Selecting among crystals of space group P31m a crystal with a prescribed maximum zone-centre phonon frequency without LO shift

Among 15 crystals of space group P31m, one is sought whose maximum zone-centre phonon frequency without LO shift equals 435 cm⁻¹ within 20 cm⁻¹. The candidates are calculated one after the other with PBEsol in the unnamed plane-wave code. For each candidate, the bulk modulus has already been calculated. The values are as follows.

| candidate | bulk modulus (GPa) |
|---|---|
| AlGa2In3As6 | 60.7 |
| AlGa2In3P6 | 74.0 |
| In6AsN5 | 114.9 |
| Zn5CdTe6 | 48.3 |
| Sc6AsN5 | 117.6 |
| NbV5C3 | 230.8 |
| Al5InP6 | 83.4 |
| In6PN5 | 118.8 |
| AlGa2In3N6 | 156.9 |
| MgCd5SeS5 | 58.6 |
| Mg3Zn2CdSe6 | 53.2 |
| In5BN6 | 157.6 |
| Ga6PN5 | 161.1 |
| Al6PN5 | 171.3 |
| Mg3Zn2CdTe6 | 40.8 |

Earlier results for crystals of space group P31m show that those with a higher bulk modulus mostly have a higher maximum zone-centre phonon frequency without LO shift. This guides the choice of candidates.

The first candidate is AlGa2In3P6, whose maximum zone-centre phonon frequency without LO shift comes out as 409 cm⁻¹.

Since the value is too low, a candidate with a higher bulk modulus is chosen, namely Al5InP6 (83.4 GPa). The calculation gives 444 cm⁻¹.

The result matches the target of 435 cm⁻¹ within the tolerance, so this crystal is the one looked for, found after two runs.